There are 12 crystals that contain aluminium to choose from. We want one whose formation energy is −0.171 eV/atom, within 0.030 eV/atom, and we calculate one candidate at a time with PBEsol in the unnamed plane-wave code. For every candidate, the mean nearest-neighbour distance is already known from earlier calculations. Here they are.

| candidate | structure | mean nearest-neighbour distance (Å) |
|---|---|---|
| Al2Ni12BiSb | Fmm2 | 2.4967 |
| AlB2PN2 | Imm2 | 1.6010 |
| Ti3Al2Mo | P-3m1 | 2.6732 |
| Al4Bi3Sb | I4mm | 2.8067 |
| Y2AlGaCo8 | Cmmm | 2.4444 |
| InAlN2 | C2/m | 2.1092 |
| Al5W | P6_322 | 2.7378 |
| AlGaIn4As4P2 | P1 | 2.4573 |
| Al2NiRh | Heusler | 2.5369 |
| Sc5AlN6 | P-6m2 | 2.0975 |
| AlGa2Cd3Bi3Te3 | Cm | 2.7236 |
| Al2CuPt | P3m1 | 2.5321 |

Earlier results for crystals that contain aluminium show that those with a larger mean nearest-neighbour distance mostly have a higher formation energy. We use this to guide the choice.

Our first calculation is for Al2CuPt. The formation energy is −0.264 eV/atom. The result falls short of the target. So we look for a larger mean nearest-neighbour distance and take Al2NiRh, with 2.5369 Å. Its result is −0.827 eV/atom. The result for Al2NiRh moved away from the target, against the rule of thumb. So the mean nearest-neighbour distance is not all that matters. The search goes on. We are below the target, so the next crystal should have a larger mean nearest-neighbour distance. Al5W fits, with 2.7378 Å, and gives −0.159 eV/atom. This crystal meets the target of −0.171 eV/atom. The search took three runs.